## Density of LaGdSO2 (P3m1) tuned by strain along [11-20] under uniaxial stress

The question was at which strain along [11-20] under uniaxial stress the density of LaGdSO2 (P3m1) came to 6.38 g/cm³, within 0.01 g/cm³. This was answered by MACE-MPA-0 calculations in MACE 0.3.16. We could run the calculations at -3, -1.5, 0, +1.5 and +3 %, and at no other settings.

The first run, at 0 %, gave 6.42 g/cm³.
Since the value was too high and stretching a crystal usually lowers its density, the setting was moved to +1.5 %. That run gave 6.38 g/cm³.
This result was close enough to the target of 6.38 g/cm³, within the tolerance, and the search was finished.